# The pressure at which AlF3 (R-3c) reaches a target lattice parameter c

Runs with PBE in VASP are used to determine the pressure at which AlF3 (R-3c) has a lattice parameter c of 12.572 Å, within 0.001 Å. Results can only be obtained for 0, 2, 4, 6 and 8 GPa.

At 0 GPa, the first calculation gives 12.612 Å. At this stage the result is too high. It is known that pressure usually shortens the lattice parameters, so the search moved to 4 GPa, which gave 12.575 Å.

This moved towards the target but fell short. A run further on, at 6 GPa, gives 12.572 Å. This lies within the tolerance, so the search ends here.